This search covers 13 crystals of two elements. The target is a maximum zone-centre phonon frequency without LO shift of 285.5 cm⁻¹, within 20.0 cm⁻¹. PET-OMAD-S calculations in UPET 0.3.1 are run for one candidate at a time.

The candidates and their mean nearest-neighbour distances, known from earlier calculations, are shown in the table below.

| candidate | structure | mean nearest-neighbour distance (Å) |
|---|---|---|
| InRh | CsCl type | 2.7612 |
| LiGa3 | Cu3Au type | 2.8203 |
| Al3Ni | Pmmm | 2.6005 |
| ZnO | P6_3mc | 1.9708 |
| TiB | Pnma | 2.0692 |
| Sb4C3 | R-3m | 2.2545 |
| Ni3Se2 | R32 | 2.3381 |
| KO | P6_3/mmc | 2.1233 |
| NbMo | Cmmm | 2.7556 |
| ZrPd2 | I4/mmm | 2.7899 |
| Zn2Cd | P6/mmm | 2.6773 |
| CuRu | P4/mmm | 2.5303 |
| HfNi | Cmcm | 2.6109 |

For crystals of two elements, earlier results link the mean nearest-neighbour distance and the maximum zone-centre phonon frequency without LO shift. Where the mean nearest-neighbour distance is larger, the maximum zone-centre phonon frequency without LO shift is mostly lower. This guides the selection.

The first candidate is ZrPd2. Its maximum zone-centre phonon frequency without LO shift comes out as 178.7 cm⁻¹.

The result falls short of the target. So we choose Zn2Cd, whose mean nearest-neighbour distance is smaller at 2.6773 Å. Its result is 180.6 cm⁻¹.

This is too low. A crystal with a smaller mean nearest-neighbour distance is next: CuRu, with 2.5303 Å. It gives 247.8 cm⁻¹.

The value is below the target. The next candidate needs a smaller mean nearest-neighbour distance. Ni3Se2 has 2.3381 Å and gives 279.7 cm⁻¹.

This is the crystal that was looked for. No further candidates need to be checked.